Selecting among crystals that contain lutetium by bulk modulus

This search covers 8 crystals that contain lutetium. The goal is a bulk modulus of 109.77 GPa within 4.00 GPa, and candidates are calculated one after another using r2SCAN in GPAW. The table below lists the volume per atom of each candidate, taken from earlier calculations.

| candidate | structure | volume per atom (Å³) |
|---|---|---|
| LuPd3 | Cu3Au type | 16.7 |
| Lu3TlC | Pm-3m | 21.4 |
| LuZn | CsCl type | 20.7 |
| LuAuSn | half-Heusler | 24.0 |
| LuGa3 | Cu3Au type | 18.0 |
| LuBi | rock salt | 29.8 |
| LuB6 | Pm-3m | 9.6 |
| LuMg | CsCl type | 25.6 |

For crystals that contain lutetium, previous results indicate that the bulk modulus mostly falls as the volume per atom rises: a larger volume per atom tends to mean a lower bulk modulus. The choice of candidate follows this trend.

First up is LuB6, with a calculated bulk modulus of 181.68 GPa. Too high. We move to a crystal with a larger volume per atom, namely LuZn (20.7 Å³), which gives 76.07 GPa. The last two results, joined by a straight line, indicate a volume per atom of about 17.2 Å³. The next candidate is therefore LuPd3, whose volume per atom of 16.7 Å³ is closest, and the calculation gives 149.93 GPa. According to a straight line through the two most recent results, the target corresponds to a volume per atom of about 18.9 Å³. The candidate closest to this value is LuGa3, with 18.0 Å³, and it produces 79.42 GPa. The search ends without a result. Its guiding rule points to a volume per atom in the range 16.7 Å³ to 18.0 Å³, but the list of untried candidates contains nothing in that range. For reference, the closest value obtained was 79.42 GPa, for LuGa3.